Tuning the band gap of As4Se3S3 (single layer) by biaxial strain in its plane

For As4Se3S3 (single layer), the biaxial strain in its plane that gives a band gap of 1.343 eV, within 0.010 eV, is sought with HSE06@PBE calculations in GPAW 26.7.0. All crystal structures had first been relaxed with PBE. Available settings for runs: -1, 0, +1 and +2 %, and none in between.

Starting at +1 % gives 1.424 eV. One run cannot tell which way lowers the value. A run at -1 % gives 1.563 eV. The last two runs, joined by a straight line, point to about +2.2 %. +2 % is the closest available and gives 1.340 eV. The result lies within tolerance, and the search is complete after three runs.